At which share of Pd replaced by Au does the Debye temperature of Pd (fcc) come to 208.4 K, within 6.0 K? Calculations with EAM in LAMMPS answer this. The available settings are limited to 0, 25, 50, 75 and 100 %, and no runs are possible between or beyond them.

Starting at 75 %, the calculation gives 183.1 K.

The result is too low. To see which way to move, a second run is made at 50 %, giving 206.7 K.

With this result inside the tolerance, the search for 208.4 K is complete after two runs.